Determination of the biaxial strain in the (110) plane yielding a specified mean nearest-neighbour distance for TaRuPb2O6 (P4/mmm)

Calculations with PET-OMat-S in UPET were used to find the biaxial strain in the (110) plane at which TaRuPb2O6 (P4/mmm) attains a mean nearest-neighbour distance of 2.1499 Å, within 0.0010 Å. Only the values -2, -1, 0, +1 and +2 % can be sampled in the calculations.

A first run was made at 0 % and gave 2.1435 Å. Because stretching a crystal usually moves its atoms apart, a value that is too low indicates on which side the next setting should lie. Accordingly, +1 % was tried, with a result of 2.1494 Å. This result is within the tolerance, so the search was concluded.